Among 11 crystals of two elements, the one with a minimum direct gap of 6.51 eV, within 0.20 eV, was sought by calculating one candidate after another with r2SCAN0 in VASP. Each structure entered these calculations after a prior relaxation with r2SCAN.

Each candidate's mean atomic mass, available before the search, appears in the table below.

```
candidate    structure  mean atomic mass (u)
HgS        zinc blende                 116.3
AlN            WC type                  20.5
InS               Pnnm                  73.4
Ta2O5             Pbam                  63.1
HfO2            Pca2_1                  70.2
SiO2              Pccn                  20.0
V2O5              Pbam                  26.0
MgSe         NiAs type                  51.6
CoF2          P4_2/mnm                  32.3
MgTe         NiAs type                  76.0
MgTe          wurtzite                  76.0
```

The choice of candidates was guided by a trend seen earlier for crystals of two elements: where the mean atomic mass is higher, the minimum direct gap is mostly smaller.

The first calculation, for InS, gives a minimum direct gap of 3.47 eV. The value is too low, which points to a crystal with a lower mean atomic mass, and CoF2, whose mean atomic mass is 32.3 u, yields 6.57 eV. This is the crystal the search was looking for, so no further candidates were examined.